The biaxial strain in the (11-20) plane at which the volume per atom of AlCuSeS (R3m) reaches 19.590 Å³, within 0.040 Å³, is sought by calculations with PET-MAD-S 1.6 in UPET. Calculations are available for -2.25, -1.5, -0.75 and 0 % only.

At -1.5 %, the first run yields 19.681 Å³. The result is too high, and stretching a crystal usually gives it more volume. The next setting is therefore -2.25 %, for which 19.482 Å³ is obtained. The results for the neighbouring settings -2.25 % and -1.5 % bracket the target of 19.590 Å³, and no setting in between is available. Neither is within the tolerance. -1.5 % is closest, with 19.681 Å³. By linear interpolation the target corresponds to about -1.84 %.